The task was to identify which of 11 crystals that contain sulfur has a volume per atom of 18.515 Å³ within 0.300 Å³. The volume per atom was computed successively for individual candidates with HISS in the unnamed code.

The mean atomic mass of each candidate is already known and is listed below.

```
candidate          mean atomic mass (u)
PbS (rock salt)                     120
AlWS4 (Cmmm)                         57
ZnS (zinc blende)                    49
Ga2CuAgTe2S2 (C2)                    79
MgZnS2 (P3m1)                        38
Al2Au2SeS3 (C2)                      78
Ga2TeSeS (Cc)                        76
AlCuS2 (I-42d)                       39
Li2Al2SeS3 (C2)                      30
TiS2 (rutile)                        37
Sn2Pb3S5 (R-3m)                     102
```

Earlier results for crystals that contain sulfur show that those with a higher mean atomic mass mostly have a larger volume per atom. This trend was used to guide the choice among the candidates.

The first candidate, ZnS, gives a volume per atom of 19.572 Å³. Since the result is too high, AlCuS2, whose mean atomic mass is lower at 39 u, was calculated next, giving 18.528 Å³. Thus AlCuS2, with a result of 18.528 Å³, fulfils the target of 18.515 Å³.